**Matching a target effective electron mass among crystals that contain mercury**

The question was which of 10 crystals that contain mercury had an effective electron mass of 0.047 mₑ, within 0.006 mₑ. The effective electron mass was calculated for one candidate at a time with LAK in VASP. The crystal structures had been relaxed with PBEsol before these calculations. The following table lists the minimum direct gap of every candidate, as obtained in earlier calculations.

```
candidate	structure	minimum direct gap (eV)
Cd5HgSeS5	P3m1	1.173
Cd5HgTe6	P3m1	0.846
MgHg2S3	Pmn2_1	0.904
ZnCdHgSe3	Imm2	0.903
Cd5HgTeSe5	P3m1	0.314
Mg3HgTe3S	Pmm2	1.781
Zn4HgSe2S3	R3m	1.672
Cd4Hg3Te6Se	Cm	0.471
Mg3HgF8	C2/m	4.126
HgPbSe2	P3m1	0.984
```

For crystals that contain mercury, earlier results indicated that the effective electron mass was mostly larger where the minimum direct gap was larger. This rule guided the search. Cd5HgSeS5 was calculated first. Its effective electron mass was 0.158 mₑ. A candidate with a smaller minimum direct gap was needed because the result was too high. Cd4Hg3Te6Se, with 0.471 eV, gave 0.047 mₑ. With this result the crystal sought was found, and no further candidates were calculated.